The aim is to find the strain along [0001] under uniaxial stress at which HfB2 (P6/mmm) has a transverse strain of 0.32 % (tolerance 0.03 %). Calculations were run with SCAN in GPAW. The available settings are limited to -1.6, -0.8, +0.8 and +1.6 %.

Starting at +1.6 %, the value obtained is -0.30 %. It is known that a crystal that is stretched in one direction usually shrinks across it. As the value at this point was too low, -0.8 % was chosen next and returned 0.15 %.

A straight line through the last two runs reaches the target at about -1.71 %. The nearest available setting is -1.6 %, which gives 0.31 %. The result falls within the tolerance, which completes the search.